Target: a mean nearest-neighbour distance of 2.3285 Å, within 0.0100 Å, among 11 crystals that contain carbon. Candidates are computed one by one using MACE-MPA-0 in MACE 0.3.16. The known mean atomic mass of each candidate:

| candidate | structure | mean atomic mass (u) |
|---|---|---|
| Sr2CN2Cl2 | C2/m | 41 |
| SrYCo4C4 | F222 | 46 |
| Hf2BC | R-3m | 95 |
| HfTaC2 | P4/nmm | 96 |
| HfTa2CN2 | P-3m1 | 97 |
| V4InC3 | P6_3/mmc | 44 |
| Si4Sn5C3 | Cm | 62 |
| Si3GeC | R3m | 34 |
| Ta4C | Pm-3m | 147 |
| BaCO3 | R3m | 39 |
| Al5Ga5P2C6 | P3m1 | 34 |

For crystals that contain carbon, earlier results mostly pair a higher mean atomic mass with a larger mean nearest-neighbour distance, and this guides the search.

Starting with HfTaC2, the mean nearest-neighbour distance comes out as 2.2430 Å. Too low. Next is HfTa2CN2, with the higher mean atomic mass of 97 u, giving 2.2034 Å. The result for HfTa2CN2 moved away from the target, against the rule of thumb, so the mean atomic mass is not all that counts. The search continues. Since the value is too low, we pick Ta4C with its higher mean atomic mass (147 u) and obtain 2.3332 Å. The result is within tolerance, so this is the crystal sought, and the search ends after three runs.